Search over biaxial strain in the (001) plane for a target density of ThGa2 (I4_1/amd)

Runs with MACE-MPA-0 in MACE 0.3.16 were carried out on ThGa2 (I4_1/amd) to find the biaxial strain in the (001) plane that gives a density of 8.98 g/cm³, within 0.02 g/cm³. The choice of setting is confined to -0.8, 0, +0.8 and +1.6 %, as runs cannot be performed anywhere else.

A first run was made at 0 %, giving 9.19 g/cm³. It is known that stretching a crystal usually lowers its density. As the current value is too high, +0.8 % is chosen for the next run, and a value of 9.09 g/cm³ is obtained.

A straight line through the last two runs reaches the target at about +1.68 %. The nearest available setting, +1.6 %, was run next and gave 8.98 g/cm³. The tolerance is met, so the search is ended here.